This section searches for the share of Al replaced by Ga at which AlSb (wurtzite) has a density of 4.42 g/cm³, within 0.06 g/cm³. The runs use PBE in GPAW 26.7.0. Results are available for 0, 25, 50, 75 and 100 %, and nowhere in between.

First, at 50 %: 4.71 g/cm³.

This is too high, and one run does not show which way to go, so a second run follows at 25 %. It gives 4.41 g/cm³. That result is close enough to 4.42 g/cm³, and the search stops after two runs.